The aim was to identify, among 9 crystals that contain magnesium, a crystal whose formation energy is -1.528 eV/atom to within 0.070 eV/atom, with each candidate calculated in turn by r2SCAN in VASP 6.6.1. For every candidate, the mean atomic mass was available beforehand and is given below.

```
candidate     structure  mean atomic mass (u)
Mg8TeSe3S4         P3m1                  42.9
LiMg2Ag3          P-3m1                  63.2
MgZn3O4          Cmc2_1                  35.6
Mg2ZnCdSe2S2       C2/m                  56.1
MgIn2O4          spinel                  45.4
Mg6WTeO12           R-3                  32.5
MgPt          CsCl type                 109.7
MgAg2GeSe4        I-42m                  78.6
SrMgTe2          P4/mmm                  91.8
```

Among crystals that contain magnesium, a higher mean atomic mass has mostly gone with a higher formation energy in earlier results, and the choice of candidates is guided by this.

A first calculation for MgAg2GeSe4 gives -0.531 eV/atom. The value lies above the target, and the next candidate, Mg8TeSe3S4, has a lower mean atomic mass of 42.9 u. It yields -1.482 eV/atom. As this value agrees with -1.528 eV/atom within the tolerance, this is the crystal sought, and the search ends here.